## Determination of the biaxial strain in the (100) plane at which TaNbAl2O8 (Cm) attains a target volume per atom

The aim was to find the biaxial strain in the (100) plane for which the volume per atom of TaNbAl2O8 (Cm) equals 11.60 Å³ to within 0.02 Å³. To this end, SevenNet-0+D3(BJ) calculations were run with SevenNet. No runs can be carried out except at -3, -2, -1 and 0 %.

The first run, at 0 %, gave 11.97 Å³.

So far the result is too high. It is known that stretching a crystal usually gives it more volume. Accordingly, -1 % is chosen as the next setting, and 11.85 Å³ is obtained.

A linear estimate from the two most recent runs gives about -3.1 %. Since -3 % is the nearest available setting, it was used. The result was 11.60 Å³.

This lies within the tolerance, and the search is ended.

The complete sequence of runs is given in the following table.

```
strain (%)  volume per atom (Å³)
0                          11.97
-1                         11.85
-3                         11.60
```